**Searching crystals of space group Fmm2 for a wanted density**

The question is which of 11 crystals of space group Fmm2 has a density of 5.92 g/cm³, within 0.10 g/cm³. It is answered by calculating the density of the candidates one by one, with PET-MAD-S 1.6+D3(BJ) in UPET 0.3.1.

The following table lists the mean atomic mass of each candidate, which is already known.

| candidate | mean atomic mass (u) |
|---|---|
| Ga6Cu2AsP3Te4 | 76.5 |
| HfSi3O8 | 32.6 |
| AlGaIn2As2P2 | 67.3 |
| AlGa3As2P2 | 56.0 |
| Cu2WSe2S2 | 76.1 |
| Cu2HgSnTe4 | 119.6 |
| Al3GaAs2P2 | 45.3 |
| ZrSi3O8 | 25.3 |
| AlB6N7 | 13.6 |
| CdAg2GeTe4 | 113.9 |
| Zn2GeSe2S2 | 60.8 |

The choice of candidates can be guided by earlier results for crystals of space group Fmm2. In those, the density was mostly higher when the mean atomic mass was higher.

1. A value of 2.39 g/cm³ is obtained for AlB6N7, the first candidate.
2. A higher mean atomic mass should bring the value up, so Ga6Cu2AsP3Te4 is chosen, with 76.5 u. Its result is 5.40 g/cm³.
3. The value is too low. The next candidate is therefore CdAg2GeTe4, whose mean atomic mass of 113.9 u is higher, and 5.96 g/cm³ is found for it.

The target, 5.92 g/cm³, is met within the tolerance, so the search ends with this crystal after three runs.